Which pressure gives the wanted density for BaTiO3 (cubic perovskite)

For BaTiO3 (cubic perovskite), I need the pressure that brings the density to 5.99 g/cm³, within 0.01 g/cm³. The runs use PBE in SIESTA. Only 0, 2, 4 and 6 GPa can be computed, so I stay with those.

At 0 GPa the result is 5.92 g/cm³.

The value so far is too low. Since pressure raises the density, I moved to 2 GPa, which gave 5.99 g/cm³.

This is close enough to 5.99 g/cm³. The search ends after two runs.